Out of 11 crystals that contain lutetium, which has a band gap of 4.484 eV, within 0.200 eV? I computed candidates one after another with HSE06 in the unnamed plane-wave code. Earlier calculations give the formation energy of each candidate:

| candidate | formation energy (eV/atom) |
|---|---|
| LaLuO3 (Pnma) | -3.607 |
| LuScV2O8 (I-4m2) | -3.057 |
| Lu2VBiO8 (I-4) | -2.501 |
| Lu2NiO4 (I4/mmm) | -2.750 |
| Lu2BiP (P4/nmm) | -0.984 |
| LuYAl2O6 (P4/mmm) | -3.292 |
| LuScNb2O8 (I-4m2) | -3.095 |
| Lu2BiN (P4/nmm) | -1.376 |
| LuWO4 (Cmmm) | -2.603 |
| Lu2CdSiO6 (R-3) | -2.795 |
| LuScTa2O8 (I-4m2) | -3.160 |

Going by past results for crystals that contain lutetium, those with a higher formation energy mostly show a smaller band gap, and the candidate is chosen accordingly.

The first candidate is LaLuO3, with a band gap of 6.361 eV.

Too high. A higher formation energy should help, so LuScV2O8 (-3.057 eV/atom) comes next and yields 4.400 eV.

That is the one, so no further candidates need to be checked.